The aim is to find the biaxial strain in its plane that brings the effective hole mass of ZnSn3O4 (single layer) to 3.4 mₑ, within 0.1 mₑ. Each run is a PBEsol calculation in VASP 6.6.1. For reference, the available settings are 0, +1.5, +3 and +4.5 %, and no others.

We begin at 0 %, which gives 4.6 mₑ. A value above the target at the outermost setting leaves settings on one side only. The next, +3 %, yields 3.4 mₑ. With this, the target of 3.4 mₑ is reached within the tolerance, and no further runs are needed.